Target: a maximum zone-centre phonon frequency without LO shift of 363.9 cm⁻¹, within 7.0 cm⁻¹, among 14 crystals that contain arsenic. Calculations run one candidate at a time, with PBE+D3(BJ) in GPAW. The candidates, with mean nearest-neighbour distance as known from earlier calculations:

```
candidate        mean nearest-neighbour distance (Å)
AsPTe3 (C2/m)                                 2.6827
GaAlAs2 (P-4m2)                               2.4588
MgZnAsI (P3m1)                                2.5566
GaAs (wurtzite)                               2.4661
ZnCdAsI (R3m)                                 2.5384
GaInAs2 (R3m)                                 2.5136
GaAlAs2 (P3m1)                                2.4599
WAs2 (I4/mmm)                                 2.6564
BiAsTeSe2 (R3m)                               2.8045
Mg2AsBr (R3m)                                 2.5523
BiAsTe2Se (R3m)                               2.9181
PtAs2 (I4/mmm)                                2.7110
As2Se3 (C2/m)                                 2.5367
Cd2AsI (P3m1)                                 2.6770
```

Earlier results for crystals that contain arsenic show that those with a larger mean nearest-neighbour distance mostly have a lower maximum zone-centre phonon frequency without LO shift. This guides the choice.

Starting with GaAs: 269.1 cm⁻¹. Since the value is too low, GaAlAs2 (P-4m2) is tried next for its smaller mean nearest-neighbour distance of 2.4588 Å. It gives 371.4 cm⁻¹. Since the value is too high, GaAlAs2 (P3m1) is tried next for its larger mean nearest-neighbour distance of 2.4599 Å. It gives 359.3 cm⁻¹. The search ends here, with this crystal as the answer.